A search among films that contain zinc for a chosen ionisation energy

We look among 15 films that contain zinc for one with an ionisation energy of 4.10 eV, within 0.10 eV. The ionisation energy is calculated with PBE in GPAW, one candidate after another. We begin from the band gap of the candidates, taken from earlier calculations and given in the table that follows.

| candidate | crystal structure | film | band gap (eV) |
|---|---|---|---|
| MgZnCd2Te4(010) | Cm | 4.6 Å | 2.2 |
| ZnS2(001) | Pa-3 | 6.0 Å | 1.5 |
| MgZnF4(010) | Cmmm | 13.5 Å | 3.9 |
| Mg3Zn3Se5S(010) | Cm | 18.5 Å | 2.0 |
| Ba2ZnMoO6(110) | Fm-3m | 8.7 Å | 1.6 |
| ZnBi(001) | Pbca | 4.2 Å | 0.7 |
| MgZnO2(100) | C2/m | 19.3 Å | 2.2 |
| ZnS(110) | zinc blende | 7.7 Å | 2.4 |
| Mg2Zn8S5O5(11-20) | – | 8 Å, O at the surface | 1.7 |
| ZnSiO3(100) | C2/m | 17.8 Å | 1.3 |
| ZnHgSe2(11-20) | R3m | 4.2 Å | 1.6 |
| MgZnCdO3(001) | – | 9 Å, Cd at the surface | 0.2 |
| ZnGeO3(11-20) | R-3 | 10.1 Å | 1.7 |
| ZnP2O6(001) | C2/c | 7.1 Å | 2.0 |
| ZnGeSeC(11-20) | R3m | 5.3 Å | 0.3 |

For films that contain zinc, earlier results indicate that the ionisation energy is mostly higher where the band gap is larger. The choice of candidates follows this trend. Starting with Mg2Zn8S5O5(11-20), we obtain an ionisation energy of 5.51 eV. Since the value is too high, we choose ZnBi(001), which has a smaller band gap of 0.7 eV. The calculation yields 4.10 eV. This is close enough to the target of 4.10 eV, so this is the crystal we set out to find.